# Screening crystals of space group Pmmm for a target value of the maximum atomic orbital moment

From 9 crystals of space group Pmmm, a crystal is to be identified whose maximum atomic orbital moment is 0.071 μB, within 0.002 μB. The maximum atomic orbital moment is obtained one candidate at a time from PBEsol+SOC calculations in VASP. The geometries used here come from a relaxation carried out beforehand with PBEsol.

Earlier calculations provide the maximum atomic spin moment for every candidate, as shown below.

```
candidate    max. spin moment of an atom (μB)
Fe3Ni7PdPt                                2.9
Co3Ni7PdPt                                1.7
Co3Ni2IrRu2                               1.5
AlCoNiIr                                  1.0
FeCoNiPt                                  2.8
MnAlNiRh                                  3.5
MnGaNiRh                                  3.5
Mn3Ni7PdPt                                3.3
MnAlNiIr                                  3.4
```

The choice is guided by earlier results for crystals of space group Pmmm: where the maximum atomic spin moment is larger, the maximum atomic orbital moment mostly takes a smaller value.

The first crystal calculated is Co3Ni7PdPt, with a result of 0.105 μB. The value is too high. Taking FeCoNiPt next, whose maximum atomic spin moment is 2.8 μB and thus larger, gives 0.080 μB. A straight line through the last two results puts the target at a maximum atomic spin moment of about 3.2 μB. Of the crystals left, Mn3Ni7PdPt comes nearest, with 3.3 μB. It gives 0.029 μB. The last two results, joined by a straight line, point to a maximum atomic spin moment of about 2.9 μB. The nearest candidate left is Fe3Ni7PdPt (2.9 μB), which gives 0.070 μB. This crystal is therefore the one sought, and the search ends.